Finding a crystal with a chosen ionisation energy among films with (11-20) faces

We search 11 films with (11-20) faces for an ionisation energy of 6.5 eV, within 0.1 eV, calculating one candidate at a time with PBE in VASP 6.6.1. Earlier calculations tell us the mean nearest-neighbour distance of all the candidates. Let us write them down.

| candidate | crystal structure | film | mean nearest-neighbour distance (Å) |
|---|---|---|---|
| Al2GaSb3(11-20) | P3m1 | 6.6 Å | 2.69 |
| HfSiC2(11-20) | R3m | 9.9 Å | 1.94 |
| CaZn2Sb2(11-20) | P-3m1 | 9.0 Å | 2.78 |
| BN(11-20) | wurtzite | 11.5 Å | 1.52 |
| InP(11-20) | wurtzite | 6.3 Å | 2.55 |
| Zn3Cd2S5(11-20) | R3m | 7.9 Å | 2.36 |
| ScInO3(11-20) | R3c | 5.5 Å | 2.05 |
| BiSb(11-20) | R3m | 6.7 Å | 2.88 |
| Zn2CdTe3(11-20) | P3m1 | 8.9 Å | 2.67 |
| AgInTe2(11-20) | R3m | 4.7 Å | 2.74 |
| YAlO3(11-20) | – | 11 Å, O at the surface | 1.95 |

Among films with (11-20) faces, a larger mean nearest-neighbour distance mostly goes with a lower ionisation energy, judging by earlier results. That guides our choice here. We start with InP(11-20), and its ionisation energy comes out at 5.5 eV. Too low. We move to a smaller mean nearest-neighbour distance and take ScInO3(11-20), whose mean nearest-neighbour distance is 2.05 Å. It gives 6.5 eV. That matches what we want, so this crystal is our answer.